# Selecting a crystal from the crystals that contain sulfur by its Fermi velocity

Calculations with VASP 6.6.1 at the TPSS level were carried out candidate by candidate to find which of 8 crystals that contain sulfur has a Fermi velocity of 3.4 ×10⁵ m/s within 0.1 ×10⁵ m/s. Prior to these calculations, all structures were relaxed with PBEsol. The table below gives the known mean atomic mass for all candidates.

```json
[
  {"candidate": "Hg2TeS", "structure": "R-3m", "mean atomic mass (u)": 140.21},
  {"candidate": "CuPtS2", "structure": "P-3m1", "mean atomic mass (u)": 80.69},
  {"candidate": "Mn2SeS", "structure": "P3m1", "mean atomic mass (u)": 55.23},
  {"candidate": "Cd2TeS", "structure": "R-3m", "mean atomic mass (u)": 96.12},
  {"candidate": "MnCoS2", "structure": "R-3m", "mean atomic mass (u)": 44.50},
  {"candidate": "TaVS2", "structure": "R-3m", "mean atomic mass (u)": 74.00},
  {"candidate": "VCuSeS", "structure": "Pmm2", "mean atomic mass (u)": 56.38},
  {"candidate": "PdPtS2", "structure": "P-3m1", "mean atomic mass (u)": 91.41}
]
```

In earlier results for crystals that contain sulfur, crystals with a higher mean atomic mass mostly had a higher Fermi velocity as well, which guides the selection here.

The first candidate is Mn2SeS, with a calculated Fermi velocity of 1.6 ×10⁵ m/s. The value lies below the target, and the next candidate, Cd2TeS, has a higher mean atomic mass of 96.12 u. It yields 5.2 ×10⁵ m/s. A linear estimate from the last two results places the target near a mean atomic mass of 75.67 u. The closest remaining candidate is TaVS2, with 74.00 u. It gives 3.4 ×10⁵ m/s. Since this lies within the tolerance, this crystal is the one that was looked for, and three runs were needed in all.